Here the question is which of 8 yttrium-doped crystals reaches a substitution energy of 2.08 eV, within 0.04 eV. The candidates are calculated with PET-OMat-S+D3(BJ) in UPET 0.3.1, one at a time. The following table shows the change in volume per atom of the candidates, as found in earlier calculations.

| candidate | crystal structure | defect | change in volume (%) |
|---|---|---|---|
| Hf5Se4S6 | P3m1 | Y-doped, cell of 45 atoms | 0.77 |
| La2O3 | P-3m1 | Y-doped, cell of 30 atoms | −1.43 |
| ScAlGa2N4 | P-42m | Y-doped, cell of 32 atoms | 1.61 |
| ThSnI6 | P-31c | Y-doped, cell of 32 atoms | −1.01 |
| ZrO2 | P4_2/nmc | Y-doped, cell of 24 atoms | 1.76 |
| Sr2ZrHfO6 | I4/m | Y-doped, cell of 30 atoms | −1.38 |
| ZrHf3O8 | P-42m | Y-doped, cell of 48 atoms | 1.43 |
| LaNbO4 | C2/c | Y-doped, cell of 24 atoms | −3.17 |

The choice is guided by earlier results for yttrium-doped crystals. In these, a larger change in volume per atom mostly comes with a higher substitution energy.

The first candidate is Y-doped ZrHf3O8, with a substitution energy of 1.00 eV. As the value falls short of the target, a crystal with a larger change in volume per atom is chosen next. This is Y-doped ZrO2, at 1.76 %, and the result is 2.07 eV. This crystal therefore meets the target, and the search stops after two runs.